**Biaxial strain in the (001) plane and the band gap of BaSrHf2O6 (Fm-3m)**

The biaxial strain in the (001) plane is sought at which the band gap of BaSrHf2O6 (Fm-3m) comes to 3.70 eV, within 0.01 eV. The band gap is calculated with AM05 in Quantum ESPRESSO. Structures: relaxed with r2SCAN before these calculations. Runs can be made only at -3.6, -2.4, -1.2 and 0 %.

First run, at -3.6 %: 3.60 eV. Since the first run already sat at an end of the range and came out too low, every remaining candidate lies on one side of it. Next: -1.2 %. Result: 3.67 eV. The linear estimate is about -0.2 %, and the nearest setting available is 0 %. It gives 3.70 eV. The result lies within the tolerance around the target 3.70 eV. The search stops after three runs.